The question was at which share of Si replaced by Ge the entropy at 298 K of NiSi2 (fluorite) reached 28.3 J/(K·mol of atoms), within 0.6 J/(K·mol of atoms). We answered it with r2SCAN calculations in VASP 6.6.1. The answer had to come from runs at 0, 37.5, 50, 75 and 100 %. Those were the only settings allowed.

The search began at 0 %, which gave 20.9 J/(K·mol of atoms). The first run sat at the edge of the available settings, and its value came out too low. That left one side to search. 50 % came next and gave 27.1 J/(K·mol of atoms). The last step went the right way but not far enough. The next run was at 100 %. It gave 33.0 J/(K·mol of atoms). One result at 50 % was on one side and one at 100 % on the other. We ran at 75 %, between them, and got 30.0 J/(K·mol of atoms). The target of 28.3 J/(K·mol of atoms) fell between the results for 50 % and 75 %. These were neighbours among the settings. Neither came within the tolerance. The search found no setting. The nearest result was 27.1 J/(K·mol of atoms), for 50 %. A linear estimate put the target at about 60 %.